## Matching a target volume per atom in NaCl (rock salt) by varying the share of Cl replaced by I

For NaCl (rock salt), a volume per atom of 33.6 Å³ is wanted, within 0.4 Å³. The share of Cl replaced by I that gives it is found from SevenNet-0 calculations in SevenNet 0.13.0. Available settings: 0, 33.3, 66.7, 83.3 and 100 %. No other settings can be run.

At 66.7 %, a first value of 30.8 Å³ is obtained. This is too low. From one run, the direction is not known. So a second run is made at 83.3 %. It gives 32.5 Å³. By a linear estimate, about 94 % is needed. This is rounded to 100 %. There, 34.5 Å³ is obtained. Between 83.3 % and 100 %, no further settings are available. The target of 33.6 Å³ falls between their results, but neither is within the tolerance. The closer value, 34.5 Å³, is given by 100 %. By a straight line between the two results, the target would be reached at about 92 %.